Calculations with PBE in Quantum ESPRESSO 7.5 are used to find, among 9 films that contain scandium, one whose electron affinity equals 3.22 eV within 0.07 eV. One candidate is calculated at a time. Prior to these calculations, all structures had been relaxed using PBEsol. Earlier calculations give the following values of band gap for the candidates.

```
candidate	crystal structure	film	band gap (eV)
ScN(001)	rock salt	4.5 Å	0.477
Sc3AlInN5(110)	I4mm	8.9 Å	0.860
YSc4N5(110)	C2/m	9.1 Å	0.620
YScAlN3(11-20)	P3m1	9.5 Å	0.978
Sc2AlN3(100)	C2/m	9.2 Å	0.831
Sc2GeTe3Se(010)	Imm2	8.7 Å	0.280
Sc2O3(0001)	P-3m1	5.6 Å	3.975
Sc4Ga3Bi2N9(10-10)	–	8 Å, Bi at the surface	0.155
ScAl2N3(10-10)	–	8 Å, Sc at the surface	1.645
```

The search draws on a tendency seen in earlier results for films that contain scandium, where those with a larger band gap mostly have a smaller electron affinity.

1. For ScAl2N3(10-10), the first crystal calculated, the electron affinity is 1.97 eV.
2. This result is too low. A crystal with a smaller band gap is therefore next. This is Sc4Ga3Bi2N9(10-10), with a band gap of 0.155 eV. It gives 4.00 eV.
3. On a straight line through the last two points, the target corresponds to a band gap of approximately 0.728 eV. The nearest remaining crystal, Sc2AlN3(100) (0.831 eV), gives 3.22 eV.

This crystal is the one that was sought, and the search ends here.